Using PBEsol in VASP, we calculate the mean nearest-neighbour distance of 13 crystals of four elements one at a time until one reaches 2.6328 Å, within 0.0400 Å. Below we list the mean atomic mass of the candidates, known beforehand.

```json
[
  {"candidate": "GaHgSbTe", "structure": "R3m", "mean atomic mass (u)": 130},
  {"candidate": "Cs2GeSnCl6", "structure": "P4/m", "mean atomic mass (u)": 67},
  {"candidate": "RbLaTa2O7", "structure": "P4/mmm", "mean atomic mass (u)": 63},
  {"candidate": "CuTeCN", "structure": "P6_3mc", "mean atomic mass (u)": 54},
  {"candidate": "B4Sb2AsP", "structure": "P3m1", "mean atomic mass (u)": 49},
  {"candidate": "YGaBN3", "structure": "Cm", "mean atomic mass (u)": 35},
  {"candidate": "Ba2Mg4SbAs3", "structure": "Cm", "mean atomic mass (u)": 72},
  {"candidate": "MgZn4Se2S3", "structure": "R3m", "mean atomic mass (u)": 54},
  {"candidate": "ZnCdSn2Sb4", "structure": "I-4", "mean atomic mass (u)": 113},
  {"candidate": "Al4CoNi2Cu", "structure": "Pmmm", "mean atomic mass (u)": 43},
  {"candidate": "BaSrLi2Cl6", "structure": "P4/mmm", "mean atomic mass (u)": 45},
  {"candidate": "BaTi2SnS6", "structure": "P4/mmm", "mean atomic mass (u)": 54},
  {"candidate": "Cd4Te2SeS", "structure": "P3m1", "mean atomic mass (u)": 102}
]
```

Earlier results for crystals of four elements show that those with a higher mean atomic mass mostly have a larger mean nearest-neighbour distance. We use this to guide the choice.

The first candidate is RbLaTa2O7. It gives 2.1073 Å. That is too low, so we turn to a crystal with a higher mean atomic mass: ZnCdSn2Sb4, with 113 u. It gives 2.7032 Å. Linear estimate: a mean atomic mass of about 107 u. Among the remaining crystals, Cd4Te2SeS (102 u) comes nearest, and its result is 2.6599 Å. With 2.6599 Å, Cd4Te2SeS lies within the tolerance, and we stop.